Among 10 films with (11-20) faces, an electron affinity of 4.424 eV (tolerance 0.050 eV) is sought. Each candidate is calculated in turn with PBE using GPAW 26.7.0. Geometries were taken from a prior relaxation with PBEsol.

The band gap of each candidate is known from previous calculations:

| candidate | crystal structure | film | band gap (eV) |
|---|---|---|---|
| LiScS2(11-20) | P-6m2 | 8.7 Å | 1.605 |
| Li2BrCl(11-20) | P3m1 | 16.0 Å | 5.296 |
| Ga2AsP(11-20) | R3m | 3.9 Å | 1.724 |
| LiScTe2(11-20) | R3m | 4.6 Å | 1.700 |
| Ga2In2SbAsP2(11-20) | – | 8 Å, Sb at the surface | 1.311 |
| GaAlN2(11-20) | P3m1 | 9.4 Å | 2.390 |
| Mg4TeSeS2(11-20) | P3m1 | 4.2 Å | 3.248 |
| AgBiS2(11-20) | R-3m | 6.2 Å | 0.711 |
| Al2InP3(11-20) | P3m1 | 5.9 Å | 0.549 |
| MgCdSe2(11-20) | R-3m | 3.9 Å | 1.269 |

In earlier results for films with (11-20) faces, the electron affinity is mostly smaller when the band gap is larger. This is used to choose the next candidate.

Starting with MgCdSe2(11-20) gives an electron affinity of 4.053 eV. This is too low, so the next candidate has a smaller band gap: Al2InP3(11-20), with 0.549 eV. It gives 4.864 eV. Linear estimate: band gap about 0.940 eV. Nearest remaining candidate: AgBiS2(11-20), at 0.711 eV. Result: 4.407 eV. This is the crystal sought, and the search ends.